To find the strain along [1-100] under uniaxial stress at which the band gap of MoS2 (R3m) is 0.73 eV, within 0.01 eV, I ran a series of calculations with rVV10 in VASP 6.6.1. I should add that I can only run the calculations at -2, -1, 0, +1 and +2 % and at nothing in between.

The first run, at -1 %, gave 0.84 eV. The value was too high. A single run says nothing about the direction, so the second run went to +1 %, where the result was 0.80 eV. That step went the right way but not far enough, so I went further on to +2 %, which gave 0.73 eV. Since this lies within the tolerance, the search was complete after three runs.

To keep things in one place, I have collected all of those runs below, in the order they were made.

```
strain (%)  band gap (eV)
-1                   0.84
1                    0.80
2                    0.73
```